Search among films with (001) faces that contain oxygen for a target electron affinity

To identify which of 11 films with (001) faces that contain oxygen had an electron affinity of 4.2 eV within 0.1 eV, the candidates were calculated individually with PBEsol in VASP 6.6.1.

The following table records the band gap of the candidates, taken from calculations made earlier.

```
candidate	crystal structure	film	band gap (eV)
TiO2(001)	–	7 Å, Ti at the surface	1.54
LaNbO4(001)	I4_1/a	8.6 Å	3.92
NaVO3(001)	C2/c	5.5 Å	3.21
Al2Ge2O7(001)	C2/c	4.6 Å	3.29
TiGe2O6(001)	C2/c	10.5 Å	2.72
MnWO4(001)	P2/c	7.5 Å	0.72
Ba2ZrO4(001)	I4/mmm	13.4 Å	2.96
SiGeO4(001)	P2_1/c	4.7 Å	4.25
CsSbO2(001)	C2/c	9.4 Å	2.36
HfTiTeO3(001)	–	7 Å, Te at the surface	0.49
SnO2(001)	rutile	8.0 Å	0.54
```

The choice of candidates was guided by earlier results for films with (001) faces that contain oxygen, in which the electron affinity was mostly smaller where the band gap was larger.

The first candidate was MnWO4(001), whose electron affinity came out as 4.5 eV.

As the value exceeded the target, the next candidate was TiO2(001), whose band gap was larger at 1.54 eV. The result was 4.2 eV.

The crystal was therefore the one sought, and the search concluded.